### Finding the crystal among crystals of space group Amm2 with the wanted volume per atom

Which of these 12 crystals of space group Amm2 has a volume per atom of 13.34 Å³, within 0.70 Å³? We calculate the volume per atom one candidate at a time with PBE in VASP. Below is the mean atomic mass for every candidate, known before the search starts.

```
candidate  mean atomic mass (u)
ScAl3                      31.5
SrMg6Si                    32.7
Ta2PbO3                   102.8
Al3BP4                     27.0
MoH6                       14.6
BF                         14.9
Si7Ge                      33.7
Ta2NbO4                    74.1
HoAlTe3                   114.9
Zr2BN3                     39.2
GaSeF                      55.9
AlH5                        5.3
```

Among crystals of space group Amm2, a higher mean atomic mass has mostly gone with a larger volume per atom in earlier results, so that is our guide here. We began with MoH6, whose volume per atom comes out at 7.56 Å³. That is too low, so we moved to a crystal with a higher mean atomic mass: Si7Ge, at 33.7 u. It gives 20.82 Å³. A linear estimate from the last two results points to a mean atomic mass near 22.9 u. The nearest remaining candidate is Al3BP4 (27.0 u), which gives 18.48 Å³. Going by a linear estimate from the last two results, the target lies at a mean atomic mass of about 12.3 u. The best match left is BF at 14.9 u, giving 12.01 Å³. Here is where things stand: no remaining candidate has a mean atomic mass between 14.9 u and 27.0 u, which is the window the results and the search rule point to. The nearest value we found was 12.01 Å³, for BF. That closes the search.